**Searching crystals that contain lanthanum for a target band gap**

Which of 12 crystals that contain lanthanum has a band gap of 1.98 eV, within 0.20 eV? The band gap is calculated for one candidate at a time with PBE in VASP. Before these calculations, the structures had been relaxed with a different method, PBEsol.

The candidates are listed below together with their mean atomic mass, which does not need to be calculated.

```
candidate            mean atomic mass (u)
La2AuPt3Sn4 (Amm2)                    153
La2YScO6 (P2_1/c)                      51
LaFePdGe2 (F222)                       89
La2ZrNiO6 (P4/mmm)                     52
LaYO3 (P-3m1)                          55
LaCrAsS (P4/nmm)                       74
Ba2LaTaO6 (C2/m)                       69
LaYGa2S6 (P4/mmm)                      56
LaN3O6 (R3m)                           28
LaY3Al4O12 (Im-3m)                     35
La3Sc3Tl2C2 (P-4m2)                    98
LaYO3 (R3c)                            55
```

Among crystals that contain lanthanum, a higher mean atomic mass has mostly gone with a smaller band gap in earlier results. This trend guides the choice of candidates.

The first calculation is for Ba2LaTaO6. Its band gap comes out as 3.66 eV. Because the value is too high, the search turns to La3Sc3Tl2C2, which has a higher mean atomic mass (98 u). The calculation gives 0.00 eV. The last two results, joined by a straight line, meet the target at a mean atomic mass of about 82 u. Of the remaining crystals, LaFePdGe2 (89 u) is closest. It gives 0.00 eV. To bring the value up, the next candidate should have a lower mean atomic mass. The choice is LaCrAsS, at 74 u, which gives 0.00 eV. At this point the workflow stops. The rule used to choose candidates, together with the results gathered, places the wanted mean atomic mass between 69 u and 74 u. None of the candidates not yet computed has a value in that interval, so no further run is started. The nearest result was that of Ba2LaTaO6, 3.66 eV.